**A target density among crystals of space group P4mm**

The goal is to find, among 16 crystals of space group P4mm, a crystal whose density is 2.946 g/cm³ to within 0.400 g/cm³. The density was computed with PBE in GPAW, candidate by candidate. For each candidate, the mean atomic mass is already available:

| candidate | mean atomic mass (u) |
|---|---|
| RbNaHI | 59 |
| VInAg2O5 | 51 |
| TiCoCuRu | 68 |
| NiPtRu2 | 114 |
| Ta2Mo2Si7Ge | 69 |
| SrZrZn4Si4 | 55 |
| Ta3Cr3W2N4 | 94 |
| CaVS3 | 37 |
| Ge3Sb5 | 103 |
| TaAlCoCu | 83 |
| TiCoCuPd | 69 |
| MgTaOs2C4 | 79 |
| MnFe2Co | 56 |
| Na2Au2TeSe | 108 |
| TiAlCoNi | 48 |
| CoNiSiGe | 55 |

For crystals of space group P4mm, earlier results suggest that those with a higher mean atomic mass mostly have a higher density too. That helps narrow down which candidate to try.

The first candidate is SrZrZn4Si4, and its density comes out at 5.105 g/cm³.

That's too high, so next is a crystal with a lower mean atomic mass: CaVS3, at 37 u. It gives 2.731 g/cm³.

This one meets the target of 2.946 g/cm³, so the search ends here after two runs.